For Ta2Si (I4/mcm) I wanted the biaxial strain in the (100) plane at which the maximum zone-centre phonon frequency without LO shift reaches 387 cm⁻¹, within 1 cm⁻¹. I searched for it with MACE-MPA-0 calculations in MACE. Runs can be done at -1, 0, +1 and +2 % and at no other setting.

I began with a run at 0 % and got 377 cm⁻¹. The result lies below the target, but one run says nothing about the direction, so I added a run at +2 %. That gave 361 cm⁻¹.

The last two runs put the target at about −1.2 % on a straight line. At −1 %, the nearest available setting, I got 388 cm⁻¹. Since this lies within the tolerance, no further runs were needed. The search took three runs in total.